Runs with PBEsol in Quantum ESPRESSO 7.5 are used to find the pressure at which TiCu (P4/nmm) reaches a lattice parameter c of 5.79 Å. A deviation of up to 0.01 Å is accepted. Calculations are available only at 0, 3, 6 and 12 GPa.

The starting point is 0 GPa. There the value is 5.83 Å. A result that is too high calls for a change of setting. The change is chosen because pressure usually shortens the lattice parameters. 6 GPa is taken next. It yields 5.76 Å.

A linear estimate from the last two runs puts the target near 3.4 GPa. The closest setting that can be used is 3 GPa. The run there gives 5.79 Å. This value is close enough to the target. The search is complete.